This section determines the strain along [100] under uniaxial stress at which the volume per atom of GaCuTe2 (I-42d) reaches 27.90 Å³, within 0.02 Å³. The question is answered by calculations with HSE06 in the unnamed plane-wave code. Calculations can be performed only at the following settings: -1.5, 0, +1.5 and +3 %.

At 0 %, the first run produces a value of 27.64 Å³.

The result so far is too low. The relation that stretching a crystal usually gives it more volume determines the side on which the search continues, and the calculation at +3 % yields 27.91 Å³.

The value falls within the accepted tolerance, which brings the search to an end after two runs.